Thickness of a film with (11-20) faces and the band gap of Al2AsP (R3m)

We search for the thickness of a film with (11-20) faces that brings the band gap of Al2AsP (R3m) to 0.98 eV within 0.03 eV, using HSE06@PBE in GPAW 26.7.0. The structures are relaxed with PBEsol first and then used as they are. The setup permits calculations at 5.9, 9.9, 13.8 and 17.8 Å and at no other settings.

A first calculation at 13.8 Å returns 1.57 eV. That is too high, and one run does not show which way to go, so the second run uses 5.9 Å. It gives 0.96 eV. That meets the target of 0.98 eV within the tolerance, and the search stops.